# Selecting among crystals that contain silicon by band gap

Calculations with VASP at the B3LYP level are applied to 15 crystals that contain silicon, one at a time, to find a crystal whose band gap is 7.4 eV within 0.2 eV. The structures had been optimised beforehand with PBE, a different method from that of the present calculations. The table below gives the mean atomic mass of each candidate, which is known beforehand.

```json
[
  {"candidate": "ZrHf2SiO8", "structure": "Pmmm", "mean atomic mass (u)": 50},
  {"candidate": "ZnSiN2", "structure": "P3m1", "mean atomic mass (u)": 30},
  {"candidate": "SiGeSn", "structure": "Cm", "mean atomic mass (u)": 73},
  {"candidate": "MgSi2GeO6", "structure": "R3", "mean atomic mass (u)": 25},
  {"candidate": "SiO2", "structure": "rutile", "mean atomic mass (u)": 20},
  {"candidate": "Y2Si2O7", "structure": "C2/m", "mean atomic mass (u)": 31},
  {"candidate": "SiO2", "structure": "Fd-3m", "mean atomic mass (u)": 20},
  {"candidate": "CsRbSiF6", "structure": "F-43m", "mean atomic mass (u)": 40},
  {"candidate": "TiSiO4", "structure": "F-43m", "mean atomic mass (u)": 23},
  {"candidate": "Zr2TiSiO8", "structure": "I-4m2", "mean atomic mass (u)": 32},
  {"candidate": "LaTaSi2O8", "structure": "I-4m2", "mean atomic mass (u)": 42},
  {"candidate": "ZrSi2O6", "structure": "C222", "mean atomic mass (u)": 27},
  {"candidate": "Si2GeO6", "structure": "C222", "mean atomic mass (u)": 25},
  {"candidate": "Si3Ge", "structure": "P-4m2", "mean atomic mass (u)": 39},
  {"candidate": "HfSiO4", "structure": "F-43m", "mean atomic mass (u)": 45}
]
```

For crystals that contain silicon, earlier results show that the mean atomic mass and the band gap mostly move in opposite directions, with a higher mean atomic mass usually coinciding with a smaller band gap, and the search made use of this. Calculated first, ZnSiN2 has a band gap of 2.3 eV. Too low a result leads next to SiO2 (rutile), whose mean atomic mass of 20 u is lower, and the calculation gives 7.5 eV. The crystal thus satisfies the requirement, and the search concluded after two runs.